The aim is to find, among 11 crystals of space group Cmmm, one with a density of 15.7 g/cm³, within 0.3 g/cm³. Candidates are calculated one by one with r2SCAN in the unnamed code.

Known mean atomic mass of the candidates:

```
candidate  mean atomic mass (u)
Ta5Mo                    166.78
Nb3Ag                     96.65
TaNb3O8                   48.97
TiTa3C4                   79.85
TiGeO4                    30.75
V5Au                      75.28
VSnO4                     38.94
SiSn3O8                   42.68
GaAlN2                    31.18
Ge3Sn                     84.15
NbMo3                     95.19
```

In earlier results for crystals of space group Cmmm, mean atomic mass and density mostly rise together. A candidate with a higher mean atomic mass is therefore expected to have a higher density.

1. For TiGeO4, the first candidate, the density comes out as 5.2 g/cm³.
2. The last result is too low. A higher mean atomic mass points to Ta5Mo (166.78 u), which gives 15.7 g/cm³.

That matches 15.7 g/cm³ within the tolerance. The search stops after two runs.